This section seeks the biaxial strain in the (001) plane that brings the volume per atom of SiGeSn2 (P-4m2) to 27.65 Å³ within 0.03 Å³, using a series of PBEsol calculations in VASP 6.6.1. The set of settings at which calculations were possible is limited to -1.5, -1, -0.5 and 0 %.

The search begins at 0 %, where the value obtained is 27.73 Å³. At this stage the result is too high. It is known that stretching a crystal usually gives it more volume, and the search therefore moves to −1 %. This setting gives 27.43 Å³. A straight line through the last two results reaches the target at about −0.27 %. The nearest available setting is −0.5 %, which gives 27.58 Å³. The search ends without a suitable setting. Although 27.65 Å³ lies between the results for −0.5 % and 0 %, which are adjacent among the available settings, both fall outside the tolerance. Of these, −0.5 % comes closest, giving 27.58 Å³, and a straight line between the two results would reach the target near −0.27 %.